## Setting the mean nearest-neighbour distance of Al3In2As4P (Imm2) through the biaxial strain in the (001) plane

The target is a mean nearest-neighbour distance of 2.4907 Å for Al3In2As4P (Imm2), with a tolerance of 0.0010 Å. The biaxial strain in the (001) plane is varied between runs, each calculated with PBEsol in Quantum ESPRESSO 7.5. At settings other than 0, +1, +2 and +3 %, no runs could be done.

A first run is made at 0 %. It gives 2.4747 Å.
It is known that stretching a crystal usually moves its atoms apart. With the current value too low, the search therefore moves to +2 %, where the result is 2.4909 Å.
The deviation from the target is now within the tolerance, and the search is concluded.